We determine the biaxial strain in the (001) plane at which the mean nearest-neighbour distance of Zn2SeS (P-4m2) reaches 2.3717 Å within 0.0008 Å, using r2SCAN calculations in GPAW. Calculations are available only at the following settings: 0, +0.75, +1.5 and +2.25 %.

An initial run at +2.25 % gives 2.3827 Å.
The current value is too high. Since stretching a crystal usually moves its atoms apart, the next run uses +1.5 % and gives 2.3775 Å.
A linear fit to the two most recent results places the target near +0.66 %. At +0.75 %, the nearest setting available, the result is 2.3720 Å.
This lies within the tolerance, and the search ends.